## Tuning the volume per atom of Fe5Co2 (Fmmm) through the biaxial strain in the (001) plane

The goal is to find the biaxial strain in the (001) plane at which the volume per atom of Fe5Co2 (Fmmm) comes to 11.256 Å³, give or take 0.040 Å³. The tool for this is PET-OMat-S, run in UPET. The calculations could be run only at -2.4, -1.2, 0, +1.2 and +2.4 %.

We start at +1.2 %. The result is 11.617 Å³.

So far the value is too high. Physics tells us that stretching a crystal usually gives it more volume. That points the search toward 0 %. The run there gives 11.436 Å³.

By a linear estimate, the target lies near -1.2 %. The next run uses the closest setting, -1.2 %. It returns 11.244 Å³.

That counts as a match for 11.256 Å³. The search stops after three runs.